Memo: density requirement and candidate selection among crystals of two elements

Question: which of 15 crystals of two elements has a density of 8.60 g/cm³, within 0.30 g/cm³? The density is calculated for one candidate at a time with PBE in VASP. Listed below is the mean atomic mass of each candidate, known in advance.

| candidate | mean atomic mass (u) |
|---|---|
| KNb (WC type) | 66.0 |
| ZrB (P6_3/mmc) | 51.0 |
| CuI2 (fluorite) | 105.8 |
| Si2P (P6/mmm) | 29.0 |
| CdI (rock salt) | 119.7 |
| Na3F2 (P-3m1) | 21.4 |
| MgHf2 (P6/mmm) | 127.1 |
| MoF (P4/mmm) | 57.5 |
| InW (zinc blende) | 149.3 |
| Hf2Sb (P4/mmm) | 159.6 |
| MoSb (rock salt) | 108.9 |
| AgO2 (Pa-3) | 46.6 |
| BP2 (P6/mmm) | 24.3 |
| Na2Cd (cubic Laves) | 52.8 |
| MoSb2 (fluorite) | 113.2 |

Within crystals of two elements, the mean atomic mass and the density have tended to rise together: those with a higher mean atomic mass mostly have a higher density. This informs the choice.

Starting with Hf2Sb gives a density of 10.42 g/cm³.

Too high. Moving to a lower mean atomic mass, the next candidate is MgHf2 (127.1 u), which gives 9.62 g/cm³.

That is too high, so a crystal with a lower mean atomic mass is next: MoSb, with a mean atomic mass of 108.9 u. It gives 8.60 g/cm³.

Result within tolerance: MoSb, with 8.60 g/cm³. Runs made: three runs.